## A search of crystals of space group P2_1/m by band gap

I used r2SCAN in VASP to find which of 16 crystals of space group P2_1/m reaches a band gap of 3.215 eV. The tolerance was 0.200 eV, and each run covered one candidate. Earlier calculations give the formation energy of each candidate. Here they are:

```
candidate  formation energy (eV/atom)
Rb2Li2SeS                     −1.4001
RbGeCl3                       −1.4977
Pd2SiGe                       −0.4688
Ta3NbC2                       −0.6989
Sc3GaN4                       −1.6785
Ag3SnP7                       −0.0885
LaCN2Cl                       −1.5216
SnPb2S3                       −0.6003
LaCBrN2                       −1.4171
TiPdSi2                       −0.4855
HfTaSiGe                      −0.4945
SiGe2P4                        0.1966
ZrHfSe4                       −1.4729
HfSn2N4                       −0.4883
SnSO3                         −1.2958
CsGeCl3                       −1.5236
```

I went by a trend seen in earlier results for crystals of space group P2_1/m. Those with a higher formation energy mostly have a smaller band gap.

The first candidate is CsGeCl3. Its band gap comes out as 4.206 eV. Too high, so I picked SnSO3, whose formation energy is higher at −1.2958 eV/atom. Its result is 3.294 eV. This is the one. The search among the crystals stops here.